**Biaxial strain in the (100) plane as a means of setting the mean nearest-neighbour distance of Sc2ZrHf5N2 (Amm2)**

The aim is to find, by calculation with PBE in CP2K, the biaxial strain in the (100) plane for which the mean nearest-neighbour distance of Sc2ZrHf5N2 (Amm2) equals 2.3764 Å within 0.0005 Å. Calculations are available at -2.25, -1.5, -0.75 and 0 % and at no other settings.

We begin at 0 %, where the calculation yields 2.3792 Å. The value so far is too high. Since stretching a crystal usually moves its atoms apart, the next setting is -0.75 %, which gives 2.3762 Å. That is close enough to the target of 2.3764 Å, so no further run is needed. Between the calculated points, interpolation gives about -0.700 % as the setting for exactly 2.3764 Å.